The goal here is to find the biaxial strain in the (100) plane at which La3Ti2AlO9 (P4/mmm) has a volume per atom of 12.04 Å³, within 0.02 Å³. We answer this with PET-MAD-S 1.6, using UPET 0.3.1. The set of allowed settings is limited to -1, 0, +1 and +2 %.

The first run, at -1 %, gives 11.56 Å³.

We know that stretching a crystal usually gives it more volume. With the current value too low, this points to +1 % as the next setting, which gives 11.88 Å³.

A straight line through the last two runs reaches the target at about +2.0 %. The nearest available setting is +2 %, which gives 12.05 Å³.

With this result close enough to 12.04 Å³, the search ends after three runs.